Which biaxial strain in the (001) plane gives CuAuSn8 (C222) a volume per atom of 25.54 Å³, within 0.03 Å³, is determined here by calculations with optB88-vdW in VASP. Runs could be performed at -1, -0.5, 0, +0.5 and +1 % and at no other settings.

To begin with, a run at −0.5 % gives 25.39 Å³.

The value so far was too low. Since stretching a crystal usually gives it more volume, the next run moved to 0 %, which gave 25.54 Å³. Since this is within the tolerance of the target value, the search was complete after two runs.